The aim is a volume per atom of 19.90 Å³ (tolerance 0.02 Å³) for Al2In2As3P (R3m), to be reached by adjusting the biaxial strain in the (11-20) plane. All runs are carried out with VASP 6.6.1 at the r2SCAN level. The available settings are restricted to -2.4, -1.6, -0.8 and 0 %.

At 0 %, a value of 20.04 Å³ is obtained. Because stretching a crystal usually gives it more volume, a value that is too high indicates on which side the search should continue. Accordingly, −0.8 % is tried next, and 19.89 Å³ is obtained. The target of 19.90 Å³ is thus reached within the tolerance, and the search ends here. Interpolating between the runs, a value of exactly 19.90 Å³ is expected at about −0.747 %.